Searching among crystals that contain zinc for a target bulk modulus

Calculations with PBEsol in the unnamed plane-wave code are used, one candidate at a time, to find which of 12 crystals that contain zinc has a bulk modulus of 52.69 GPa to within 5.00 GPa.

Earlier calculations give the formation energy of each candidate, as listed below.

| candidate | structure | formation energy (eV/atom) |
|---|---|---|
| SrZn2O3 | Immm | −1.8931 |
| Zn3Hg2Se5 | Imm2 | −0.4734 |
| MgZnF4 | I4_1md | −2.9146 |
| KZnF3 | cubic perovskite | −2.5567 |
| ZnBe2CdTeSe3 | Cm | −0.5856 |
| Zn5Te4Se | R3m | −0.4382 |
| Zn2GePbP4 | I-4 | −0.0856 |
| ZnSiN2 | R3m | −0.5968 |
| Zn3CdTe2Se2 | P3m1 | −0.4605 |
| HgZnTe2 | R3m | −0.2535 |
| Mg3Zn2O5 | C2/m | −2.2096 |
| ZnAl7 | P4/mmm | 0.0093 |

As earlier results for crystals that contain zinc show, those with a higher formation energy tend to have a lower bulk modulus, which serves as a guide in choosing candidates.

1. For SrZn2O3, the first candidate, the bulk modulus comes out as 130.51 GPa.
2. Next comes HgZnTe2, chosen for its higher formation energy of −0.2535 eV/atom because the last result was too high, and it yields 45.09 GPa.
3. Linear estimation from the last two results gives a formation energy of about −0.3994 eV/atom. Of the remaining crystals, Zn5Te4Se, at −0.4382 eV/atom, lies nearest, and it yields 52.42 GPa.

This crystal is therefore the one that was sought.